Goal: a band gap of 6.368 eV for ZrHf3O8 (Cmmm), within 0.005 eV, by tuning the shear strain between [001] and [100]. Calculations: PBE0@PBE in GPAW. The structures are not relaxed at this level. I took them from a PBE relaxation done beforehand. My runs have to be done at one of 0, +1.8, +3.6 and +5.4 %.

Starting at 0 %, I get 6.410 eV.

My starting point was already at the end of the range, and the result there was too high. That leaves only one direction to go, so the next run was +3.6 %, which gave 6.365 eV. Close enough to 6.368 eV. Search done.